Elastic constant C11 among crystals that contain carbon

The aim is to identify, among 10 crystals that contain carbon, a crystal whose elastic constant C11 is 264.34 GPa within 10.00 GPa. Calculations with MACE-MPA-0 in MACE are performed on one candidate at a time.

Earlier calculations provide the formation energy of each candidate, as listed in the following table.

```
candidate	formation energy (eV/atom)
HfNbWC3 (P3m1)	-0.511
Rb4AuIrC4 (P-3m1)	0.028
Nb2VCN2 (P-3m1)	-0.827
TaSnC2 (P-4m2)	0.417
Mn6InGeC2 (P4/mmm)	-0.106
Mn6GaInC2 (P4/mmm)	-0.130
TaVCN (P3m1)	-0.565
PrMn2Ge2C (P4/mmm)	-0.389
TaVC (P-3m1)	-0.530
Cr4BC (I422)	-0.209
```

In crystals that contain carbon, a higher formation energy has usually been associated with a lower elastic constant C11. This observation, limited to crystals that contain carbon, guides the order in which candidates are examined. The search begins with TaVC, for which the calculation gives 460.21 GPa. Because this value is above the target, the next calculation concerns Mn6InGeC2, whose formation energy is higher, at -0.106 eV/atom. It returns 251.66 GPa. According to a straight line through the two most recent results, the target corresponds to a formation energy of about -0.132 eV/atom. The candidate closest to this value is Mn6GaInC2, with -0.130 eV/atom, and it produces 277.68 GPa. The search ended without a match. The results obtained and the rule that guided the search indicate that the sought crystal would have a formation energy between -0.130 eV/atom and -0.106 eV/atom, yet none of the remaining candidates falls within that range. The closest result was that of Mn6InGeC2, at 251.66 GPa.